This section identifies which of 10 crystals that contain silicon reaches a maximum zone-centre phonon frequency without LO shift of 419.09 cm⁻¹ to within 9.00 cm⁻¹. Each candidate is calculated in turn with PET-OMAD-S in UPET. Earlier calculations give the mean nearest-neighbour distance for every candidate, as listed in the following table.

<table>
<tr><th>candidate</th><th>mean nearest-neighbour distance (Å)</th></tr>
<tr><td>Cu6SiSn (Pmm2)</td><td>2.5268</td></tr>
<tr><td>Si7Ge5 (P3m1)</td><td>2.3828</td></tr>
<tr><td>MgSiSe3 (R-3)</td><td>2.4906</td></tr>
<tr><td>Ti3SiB2 (P6_3/mmc)</td><td>2.2776</td></tr>
<tr><td>ZrHfSi2 (Pmmn)</td><td>2.7110</td></tr>
<tr><td>TaSi5C6 (P3m1)</td><td>1.9100</td></tr>
<tr><td>VSi (Cmmm)</td><td>2.4686</td></tr>
<tr><td>ZrPt3Si3Ge (Pm)</td><td>2.4790</td></tr>
<tr><td>HfTaSi2 (Pmmn)</td><td>2.6177</td></tr>
<tr><td>W2MoSi6 (C222)</td><td>2.5564</td></tr>
</table>

Earlier results for crystals that contain silicon link a larger mean nearest-neighbour distance to a lower maximum zone-centre phonon frequency without LO shift in most cases, and the candidates are chosen accordingly. We start with Si7Ge5, which gives 479.01 cm⁻¹. Being above the target, the result calls for a larger mean nearest-neighbour distance. The next candidate, VSi at 2.4686 Å, gives 419.24 cm⁻¹. This crystal meets the target, and no further candidates are examined.